Among 8 crystals of four elements, one with a lattice thermal conductivity at 300 K of 3.67 W/(m K) ± 0.50 W/(m K) is sought. Each candidate is calculated in turn, using PET-OMAD-S in UPET.

The transverse speed of sound of each candidate is known from earlier calculations:

| candidate | structure | transverse speed of sound (km/s) |
|---|---|---|
| ScAlInN3 | P3m1 | 4.49 |
| Al2In2BiAs3 | Amm2 | 2.05 |
| ScAl2GaN4 | P2/m | 5.54 |
| Mg3ZnSi2O8 | R-3m | 4.88 |
| Al2InBiP2 | Cm | 2.44 |
| AlCd2AgSe4 | I-42m | 1.77 |
| AlGa2SbP2 | I-4m2 | 2.89 |
| Ga3In2As2P3 | R3m | 2.63 |

Among crystals of four elements, a higher transverse speed of sound mostly goes with a higher lattice thermal conductivity at 300 K, according to earlier results. The search uses this. Candidate 1, Al2InBiP2: lattice thermal conductivity at 300 K 9.89 W/(m K). A candidate with a lower transverse speed of sound should bring the value down. The next one is AlCd2AgSe4, whose transverse speed of sound is 1.77 km/s, and it gives 2.58 W/(m K). A straight line through the last two results puts the target at a transverse speed of sound of about 1.87 km/s. Nearest among those left: Al2In2BiAs3 (2.05 km/s), giving 5.86 W/(m K). The search ended without a match. The results so far and the search rule place the wanted transverse speed of sound between 1.77 km/s and 2.05 km/s. No untried candidate falls in that range. The closest result was for AlCd2AgSe4, at 2.58 W/(m K).